We want the strain along [0001] under uniaxial stress at which ZnS (P6_3mc) has a volume per atom of 20.20 Å³, give or take 0.02 Å³. I used PBE in VASP 6.6.1 to find it. The settings available to me are -1, 0, +1 and +2 %, and nothing in between.

At +2 %, the first result is 20.41 Å³. The current value is too high. The relevant fact here is that stretching a crystal usually gives it more volume. Following it, the next setting is +1 %. That run gives 20.30 Å³. A straight line through the last two runs reaches the target at about +0.1 %. The nearest available setting is 0 %, which gives 20.19 Å³. That is close enough to the target of 20.20 Å³, and I stopped there.